We want the biaxial strain in the (0001) plane that brings the in-plane stress of MoSnS4 (P-6m2) to -6.004 GPa, to within 0.500 GPa. Calculations with LDA in CP2K are used to find it. Runs are limited to -2, -1, +1 and +2 %, and no other setting can be chosen.

The first run, at +1 %, gives 2.424 GPa. The current value is too high. Since more stretching needs more tensile stress, the next setting has to lie on the side that corrects this, which is -1 %. It gives -2.723 GPa. A linear estimate based on the last two runs points to about -2.3 %. At -2 %, the closest setting available, we obtain -5.668 GPa. With that, the target is reached within the tolerance and the workflow stops.